Finding the share of Sb replaced by P that gives GaSb (zinc blende) a specified volume per atom

The task is to find the share of Sb replaced by P at which the volume per atom of GaSb (zinc blende) reaches 26.18 Å³, within 0.40 Å³. This is answered by calculations with PBEsol in ABINIT 10.8.3. Runs are possible at 0, 25, 50, 75 and 100 %, and at no intermediate or other setting.

At 50 %, the first calculation yields 24.10 Å³.

This value is too low. Since a single run does not show in which direction to move, a second run is made at 75 %. It gives 22.08 Å³.

The straight line through the two most recent results meets the target at roughly 24 %. At 25 %, the nearest setting available, the result is 26.25 Å³.

The result agrees with the target of 26.18 Å³ within the tolerance, so the search is complete after three runs.